# How the pressure sets the lattice parameter c of Mg2SiGeN4 (I-4)

This section asks which pressure gives Mg2SiGeN4 (I-4) a lattice parameter c of 8.188 Å, within 0.010 Å. Each run is a PET-OMAD-S calculation in UPET 0.3.1. Runs are only possible at the following settings: 0, 2.5, 5 and 10 GPa.

A first calculation at 10 GPa yields 7.956 Å.

It is well established that pressure usually shortens the lattice parameters. With the current value too low, the sensible next choice is 2.5 GPa, and it yields 8.183 Å.

With the result inside the tolerance around the target of 8.188 Å, the search is complete.